The density of TiCoGe (P-62m) depends on the biaxial strain in the (0001) plane. The setting at which it reaches 7.159 g/cm³, within 0.009 g/cm³, is located here by calculations with PBE in VASP. Only the settings -1.5, -0.75, 0, +0.75 and +1.5 % are accessible to calculation.

At 0 %, the starting point, the result is 7.207 g/cm³. The next run uses +1.5 % and gives 7.125 g/cm³. This setting was chosen because the value so far was too high, and stretching a crystal usually lowers its density. Drawing a straight line through the two most recent results, one expects the target at roughly +0.88 %. At +0.75 %, the nearest setting to this, the value is 7.164 g/cm³. The result is thus close enough to the target, and the search is complete after three runs.

The runs described above are listed below in the order in which they were carried out.

| strain (%) | density (g/cm³) |
|---|---|
| 0 | 7.207 |
| 1.5 | 7.125 |
| 0.75 | 7.164 |